### Finding the strain along [001] under uniaxial stress that gives NaLaTi2O6 (I-42m) a chosen volume per atom

The aim is to find the strain along [001] under uniaxial stress at which the volume per atom of NaLaTi2O6 (I-42m) reaches 11.38 Å³, within 0.01 Å³. Calculations with PBEsol in GPAW 26.7.0 answer this. Each calculation must use one of the settings -2.25, -1.5, -0.75 and 0 %. Settings outside this list are not available.

At 0 %, the result is 11.42 Å³.

The value obtained so far was too high. It is known that stretching a crystal usually gives it more volume. The next run therefore used -0.75 %, on the side this points to. It gave 11.39 Å³.

The result meets the target of 11.38 Å³ within the tolerance. No further run is needed, and the search ends after two runs.